The aim is to find, among 12 films that contain phosphorus, a crystal whose ionisation energy is within 0.09 eV of 5.15 eV. Each candidate is calculated in turn with LDA in SIESTA. Before the calculations, each structure was relaxed with PBE. From earlier calculations, the candidates have the following band gaps.

```json
[
  {"candidate": "AlGaSbP(11-20)", "crystal structure": "R3m", "film": "8.3 Å", "band gap (eV)": 0.94},
  {"candidate": "AlP(11-20)", "crystal structure": "wurtzite", "film": "7.8 Å", "band gap (eV)": 1.85},
  {"candidate": "Li2InCuP2(001)", "crystal structure": "–", "film": "7 Å, Li at the surface", "band gap (eV)": 0.63},
  {"candidate": "Ga3SbAsP(11-20)", "crystal structure": "P3m1", "film": "4.1 Å", "band gap (eV)": 1.46},
  {"candidate": "Ga5As4P(11-20)", "crystal structure": "R3m", "film": "8.1 Å", "band gap (eV)": 1.10},
  {"candidate": "In5AsP4(11-20)", "crystal structure": "R3m", "film": "4.2 Å", "band gap (eV)": 1.79},
  {"candidate": "Al5As2P3(11-20)", "crystal structure": "R3m", "film": "7.9 Å", "band gap (eV)": 1.23},
  {"candidate": "K4BeAsP(11-20)", "crystal structure": "R3m", "film": "11.3 Å", "band gap (eV)": 0.55},
  {"candidate": "Ga2AsP(11-20)", "crystal structure": "R3m", "film": "6.0 Å", "band gap (eV)": 0.36},
  {"candidate": "AlIn2AsP2(11-20)", "crystal structure": "P3m1", "film": "8.3 Å", "band gap (eV)": 1.34},
  {"candidate": "Al2SbP(010)", "crystal structure": "Cm", "film": "8.3 Å", "band gap (eV)": 0.99},
  {"candidate": "Ca4AsPI2(010)", "crystal structure": "C2/m", "film": "4.4 Å", "band gap (eV)": 1.80}
]
```

Previous results for films that contain phosphorus link a larger band gap mostly to a higher ionisation energy, and the choice is based on this. For the first candidate, In5AsP4(11-20), the ionisation energy is 5.50 eV. Too high. The next candidate has a smaller band gap: Ga3SbAsP(11-20), at 1.46 eV, gives 5.29 eV. From the last two results, a straight line suggests a band gap of about 1.24 eV. Al5As2P3(11-20), with 1.23 eV, is nearest among the rest and gives 5.63 eV. Against the rule of thumb, Al5As2P3(11-20) moved the result away from the target. The band gap is evidently not the only factor, and the search goes on. Since the result is too high, we turn to a smaller band gap and take Al2SbP(010) (0.99 eV). It gives 5.28 eV. A linear estimate from the last two results places the target at a band gap of about 0.90 eV. The closest remaining candidate is AlGaSbP(11-20), at 0.94 eV, which gives 5.07 eV. This crystal matches the target of 5.15 eV within tolerance and is the one sought, found after five runs.